Question: at which biaxial strain in the (001) plane does the density of Zr2HfTaMo2 (Imm2) reach 10.486 g/cm³, within 0.020 g/cm³? Calculations with SevenNet-l3i5 in SevenNet 0.13.0 are used to answer it. Runs are available only at -3, -1.5, 0, +1.5 and +3 %.

A first calculation at 0 % returns 10.378 g/cm³. The value so far is too low. Since stretching a crystal usually lowers its density, the next run moves to -1.5 %, which gives 10.490 g/cm³. That is within tolerance of the target, so the search stops here.